# Identifying, among crystals of four elements, a crystal with the required maximum zone-centre phonon frequency without LO shift

There are 11 crystals of four elements to choose from, and the aim is a maximum zone-centre phonon frequency without LO shift of 342.74 cm⁻¹, within 20.00 cm⁻¹. Each candidate's maximum zone-centre phonon frequency without LO shift is computed separately at the r2SCAN level in the unnamed plane-wave code.

From earlier work, the bulk modulus is available for each of the candidates, and is collected in the following table.

\begin{tabular}{lrr}
\hline
candidate & structure & bulk modulus (GPa) \\
\hline
TiTaSi2Ge2 & F222 & 155 \\
Al3Ga2InP6 & P31m & 86 \\
ZnCd2Se2S & I-4m2 & 59 \\
TaAl5CuW & P4/mmm & 156 \\
Sr2SnBiP2 & P4mm & 45 \\
RuW2MoC4 & Pmm2 & 380 \\
MgCd5Se3S3 & P3m1 & 55 \\
TiPtRuSi2 & I-4m2 & 199 \\
Ba3ZrHf2O9 & P-3m1 & 168 \\
Zr3HfAl2C2 & P3m1 & 134 \\
K2TaVO6 & Fm-3m & 201 \\
\hline
\end{tabular}

Earlier results for crystals of four elements show that those with a higher bulk modulus mostly have a higher maximum zone-centre phonon frequency without LO shift, and this guides the choice of candidate.

Starting with TiPtRuSi2, one obtains a maximum zone-centre phonon frequency without LO shift of 579.69 cm⁻¹. To lower the result, a candidate with a lower bulk modulus is needed, and Al3Ga2InP6 (86 GPa) is calculated next, giving 425.66 cm⁻¹. Being too high, the result points towards a lower bulk modulus. The choice falls on Sr2SnBiP2 (45 GPa), which gives 345.15 cm⁻¹. The target of 342.74 cm⁻¹ is matched to within the tolerance, and the search among the crystals stops here.